# Looking through crystals of space group Cm for a given band gap

Among 11 crystals of space group Cm, I searched for one with a band gap of 3.647 eV, within 0.100 eV. The calculations used PBEsol+D3(BJ) in SIESTA, one candidate per run. Before these calculations, the structures were relaxed with PBE. This table lists the known mean atomic mass of every candidate.

```
candidate       mean atomic mass (u)
CsAgH4SO5                       29.7
CsKH4SO5                        24.0
Mg4Zn3HgTe6Se2                  88.6
GaIn3N4                         58.8
Zn3HgS4                         65.6
Al3GaAs3P                       50.8
Na4SiGeS6                       32.1
AlGa2In3As6                     80.0
CsLiH4SO5                       21.3
AlGa2In3P6                      58.1
Na4SiGeS5O                      30.7
```

Among crystals of space group Cm, a higher mean atomic mass mostly goes with a smaller band gap. That is what earlier results show. It guided my choice here.

I started with CsLiH4SO5, which gives 4.432 eV. The result is above the target. I moved to a crystal with a higher mean atomic mass, Na4SiGeS6 with 32.1 u. It comes out at 2.231 eV. A straight line through the last two points suggests a mean atomic mass of about 25.2 u. So I took CsKH4SO5, at 24.0 u, the closest remaining match. That gives 3.702 eV. This is the one. The search among the crystals stops here.